# Picking a crystal by effective electron mass among crystals of space group I-4

I wanted one of 12 crystals of space group I-4 with an effective electron mass of 0.46 mₑ, within 0.06 mₑ. The candidates were calculated one by one with PBE in SIESTA. The table below lists the minimum direct gap of each candidate, as known from earlier calculations.

| candidate | minimum direct gap (eV) |
|---|---|
| LiGeBO4 | 4.6 |
| LiSiBO4 | 6.9 |
| ZnGa2S4 | 2.3 |
| Mg5Te4Se | 2.3 |
| LuScTa2O8 | 4.0 |
| HfSi4GeN8 | 2.4 |
| CaLa4HgSe8 | 0.7 |
| NaLiB2O4 | 6.8 |
| ZrHfSiGeO8 | 4.1 |
| CaLa4ZnSe8 | 1.1 |
| SiGe5N8 | 2.1 |
| CaLa4CdSe8 | 1.3 |

What helps here is that, in earlier results for crystals of space group I-4, a larger minimum direct gap has mostly come with a larger effective electron mass. So the minimum direct gap can guide which one to check.

The first calculation is for CaLa4ZnSe8. It gives 0.27 mₑ.

The value falls short, so the search moves to a larger minimum direct gap. CaLa4CdSe8, with 1.3 eV, comes out at 0.30 mₑ.

Too low means going to a larger minimum direct gap. For SiGe5N8 (minimum direct gap 2.1 eV) the result is 0.24 mₑ.

SiGe5N8 went in the opposite direction to what the minimum direct gap suggested, so the minimum direct gap is only a rough guide. Since the result is below the target, I picked a crystal with a larger minimum direct gap, HfSi4GeN8 with 2.4 eV, and got 0.49 mₑ.

It's within the tolerance, so this is the one. Total: four runs.